To find the biaxial strain in the (001) plane that gives HfTi2N3 (I4/mmm) a density of 8.14 g/cm³ (within 0.01 g/cm³), we ran a series of PET-MAD-S 1.6 calculations in UPET 0.3.1. Keep in mind that the calculations are available at 0, +0.75, +1.5 and +2.25 % and at no other settings.

The first run, at 0 %, gives 8.43 g/cm³.

The current value is too high, and stretching a crystal usually lowers its density. This points to +0.75 % as the next setting. The run gives 8.33 g/cm³.

Fitting a straight line to the last two runs gives about +2.18 %. The nearest available setting, +2.25 %, yields 8.14 g/cm³.

That meets the target within the tolerance, which ends the search after three runs.

For reference, every run is collected in the following table in the order it was carried out.

```
strain (%),density (g/cm³)
0,8.43
0.75,8.33
2.25,8.14
```